Target: a band gap of 3.2 eV, within 0.2 eV, among 12 crystals that contain gallium. Each candidate is calculated in turn using HSE06 in VASP 6.6.1. Structures come from an earlier relaxation with r2SCAN. The mean atomic mass of each candidate is already known and is listed below.

```
candidate          mean atomic mass (u)
GaAuTe2 (P-3m1)                     130
GaAlAs2 (Pmn2_1)                     62
V2GaInO8 (P-1)                       35
GaIn3As4 (P-43m)                     89
Ga2InSb3 (I-4m2)                    103
Ga4Bi3Sb (P-43m)                    128
LuGa5Co (P4/mmm)                     83
Al2Ga2SbN3 (Amm2)                    45
GaAl3N4 (R-3m)                       26
Ga2PN (Pmc2_1)                       46
AlGaBN3 (P3m1)                       25
Al2GaInP4 (P3m1)                     45
```

Among crystals that contain gallium, a higher mean atomic mass has mostly gone with a smaller band gap in earlier results. The choice follows this.

The search starts with LuGa5Co, which gives 0.0 eV. The result falls short, so a lower mean atomic mass is tried: AlGaBN3, at 25 u, gives 4.1 eV. By a linear estimate, the target corresponds to a mean atomic mass of about 38 u. Of the remaining candidates, V2GaInO8 is closest at 35 u. Its result is 3.3 eV. Close enough to 3.2 eV, so this crystal is the one looked for.